# Tuning the electronic permittivity of LiCl (rock salt) by share of Cl replaced by Br

Target: an electronic permittivity of 3.423 for LiCl (rock salt), within 0.020. Setting varied: share of Cl replaced by Br. Method: PBEsol in the unnamed plane-wave code. Values are available at 0, 25, 50, 75 and 100 %. Other settings have no entries.

We start at 25 %. This gives 3.184. This is too low. One run does not show which way to go, so a second run is made at 0 %. It gives 3.069. A straight line through the last two runs reaches the target at about 77 %. The nearest available setting is 75 %. It gives 3.433. This matches the target of 3.423 within the tolerance. The search stops after three runs.